For WN2 (P6_3/mmc), the uniaxial stress depends on the strain along [0001] under uniaxial stress. The aim is to find the setting that gives -10.0 GPa within a tolerance of 2.0 GPa, and PET-OMat-S calculations in UPET are used for this. Only a limited set of settings is available for the calculations, namely -2.4, -1.2, +1.2 and +2.4 %.

The first run, at -2.4 %, gives -23.4 GPa. The next setting is fixed by the observation that more stretching needs more tensile stress. As the present value is too low, the run is made at -1.2 %. It gives -10.8 GPa. This is within the tolerance, and the search is ended.